This section looks for one among 15 crystals of three elements with an effective hole mass of 1.300 mₑ, within 0.050 mₑ. Candidates are calculated one at a time with PBE in FLEUR MaX-R8.1. These calculations start from structures relaxed with PBEsol.

Earlier calculations give the band gap for every candidate. They are listed below.

| candidate | band gap (eV) |
|---|---|
| LiInO2 (I4_1/amd) | 2.0 |
| Cs3RbCl4 (Im-3m) | 5.2 |
| Cs2NaI3 (P-3m1) | 3.7 |
| Tl2IBr (P4/mmm) | 1.6 |
| MgRh2O4 (spinel) | 1.2 |
| ZnBeS2 (P-4m2) | 3.1 |
| ZnHgS2 (P3m1) | 0.5 |
| BaInAs (P3m1) | 0.5 |
| Mg2GeO4 (spinel) | 3.3 |
| MgZnSe2 (R3m) | 1.7 |
| Al3SbAs2 (P3m1) | 0.7 |
| KInS2 (R-3m) | 2.1 |
| Mg3Cd2O5 (Immm) | 1.5 |
| LiSbTe2 (P-3m1) | 0.6 |
| CaPbO2 (P-6m2) | 1.5 |

Earlier results for crystals of three elements show that those with a larger band gap mostly have a larger effective hole mass. This guides the choice.

The first calculation is for MgZnSe2. Its effective hole mass is 0.316 mₑ. This is too low. So the next candidate should have a larger band gap. It is Mg2GeO4, with a band gap of 3.3 eV. It gives 0.949 mₑ. On a straight line through the last two points, the target lies at a band gap of about 4.2 eV. Cs2NaI3, with 3.7 eV, is nearest among those left. Its result is 1.189 mₑ. The result is too low. The next candidate is Cs3RbCl4, with a larger band gap of 5.2 eV. It gives 1.292 mₑ. The value is close enough to 1.300 mₑ. This crystal is therefore the answer.